Which of 9 films that contain zinc has a surface energy of 0.88 J/m², within 0.03 J/m²? We calculate the surface energy one candidate at a time with MACE-MPA-0 in MACE.

The table below lists the mean nearest-neighbour distance for every candidate, taken from earlier calculations.

```
candidate          crystal structure    film  mean nearest-neighbour distance (Å)
ZnO(10-10)                  wurtzite   8.5 Å                                1.936
ZnCd2TeSe2(11-20)               P3m1   4.4 Å                                2.550
ZnPb(110)                  CsCl type  12.9 Å                                3.117
Mg3Zn2O5(110)                 I4/mmm   4.2 Å                                2.121
ZnCdHgTe3(010)                  Imm2   6.9 Å                                2.744
ZnCd2SeS2(100)                  Imm2   4.1 Å                                2.383
ZnHgSeS(11-20)                   R3m   6.2 Å                                2.407
ZnBeO2(11-20)                   P3m1   8.9 Å                                1.695
ZnAlNO(100)                   Pca2_1  13.7 Å                                1.859
```

In earlier results for films that contain zinc, candidates with a larger mean nearest-neighbour distance were mostly those with a lower surface energy. This informs which one we try next. The first result, for ZnCdHgTe3(010), is 0.16 J/m². Since the value falls short, we try Mg3Zn2O5(110), whose mean nearest-neighbour distance is smaller at 2.121 Å. It gives 0.70 J/m². A straight line through the last two results puts the target at a mean nearest-neighbour distance of about 1.913 Å. The closest remaining candidate is ZnO(10-10) (1.936 Å), which gives 0.88 J/m². This is the crystal we were after, which completes the search.